### Finding the biaxial strain in the (010) plane that sets the mean nearest-neighbour distance of HfWO4 (Pc)

This search determines the biaxial strain in the (010) plane that brings the mean nearest-neighbour distance of HfWO4 (Pc) to 2.0361 Å (tolerance 0.0007 Å). Each run is a PET-MAD-S 1.6 calculation in UPET 0.3.1. Runs are available only at -1.6, -0.8, 0, +0.8 and +1.6 %.

The search starts at +1.6 %, where the value is 2.0399 Å. The current value is too high, and stretching a crystal usually moves its atoms apart. This points to 0 % as the next setting. It gives 2.0316 Å. The last two results, joined by a straight line, point to about +0.87 %. We run the nearest available setting, +0.8 %, and obtain 2.0358 Å. The search is complete after three runs, since this value is within the tolerance.

The complete set of runs, in the order they were made, appears in the table below.

```
strain (%),mean nearest-neighbour distance (Å)
1.6,2.0399
0,2.0316
0.8,2.0358
```